We seek, among 13 crystals that contain caesium, a crystal with a Young's modulus of 28.6 GPa. A deviation of 1.0 GPa is accepted. Each candidate is calculated separately with r2SCAN, using the unnamed plane-wave code. We begin with known results. Earlier calculations provide the volume per atom of each candidate, as listed below.

```
candidate   structure  volume per atom (Å³)
Cs2SeBr6        Fm-3m                 35.79
Cs2Rb3KBr6       Cmmm                 36.51
Cs2PdC2         P-3m1                 29.48
CsScWMoO8        P3m1                 19.95
CsLiWO4         F-43m                 21.48
ThCs2F6         P-62m                 19.37
Cs2WCl6         Fm-3m                 30.47
Cs2NaMoF6       Fm-3m                 17.24
Cs2ScInBr6      Fm-3m                 38.48
CsScMo2O8       P-3m1                 19.87
CsF         rock salt                 27.16
Cs2GePbI6       Fm-3m                 46.18
CsRbPb2Cl6     Pmn2_1                 32.56
```

Among crystals that contain caesium, a larger volume per atom mostly goes with a lower Young's modulus. We use this to guide the search. The first candidate is Cs2ScInBr6. Its Young's modulus comes out as 17.4 GPa. Too low. We move to a smaller volume per atom and select Cs2WCl6, with 30.47 Å³. There the value is 16.1 GPa. Contrary to the guide, Cs2WCl6 took us further from the target. Evidently the volume per atom does not decide everything. We go on. Since the value lies below the target, we turn to a crystal with a smaller volume per atom, namely CsLiWO4 with 21.48 Å³, and obtain 37.8 GPa. The last two results define a straight line. It reaches the target at a volume per atom of about 25.29 Å³. Among those left, CsF is closest, at 27.16 Å³, and gives 28.1 GPa. This crystal meets the requirement, and the search ends.